**The biaxial strain in its plane at which ZrHfSe4 (single layer) attains a prescribed film height**

The biaxial strain in its plane is varied until the film height of ZrHfSe4 (single layer) lies within 0.01 Å of 3.11 Å. The film height is obtained with PBE in GPAW. Only the settings 0, +0.8, +1.6 and +2.4 % are available for calculation.

Run 1 is at 0 % and gives 3.17 Å.
A value that is too high at the end of the range leaves only one direction open. This was the case for the first run. The next run used +0.8 %. The calculation gave 3.14 Å.
A linear estimate gives about +1.60 %. The nearest setting that can be used is +1.6 %. It gives 3.11 Å.
This is within the tolerance. The search is complete.